At which pressure does the Fermi velocity of AlFe3 (Fm-3m) reach 2.36 ×10⁵ m/s, within 0.01 ×10⁵ m/s? Calculations with PBEsol in VASP answer this. The available runs use 0, 2.5, 5 and 10 GPa, and nothing lies in between.

A first run at 0 GPa returns 2.40 ×10⁵ m/s. The search starts at the end of the available range, but the value there is too high. As a result, every remaining candidate lies on one side, and 5 GPa comes next. It yields 2.30 ×10⁵ m/s. A straight line through the last two runs reaches the target at about 2.0 GPa. The nearest available setting is 2.5 GPa, and it gives 2.36 ×10⁵ m/s. With this value inside the tolerance, no further run is needed.

The table below lists every run described above, in the order in which we make them.

\begin{tabular}{lr}
\hline
pressure (GPa) & mean Fermi velocity (×10⁵ m/s) \\
\hline
0 & 2.40 \\
5 & 2.30 \\
2.5 & 2.36 \\
\hline
\end{tabular}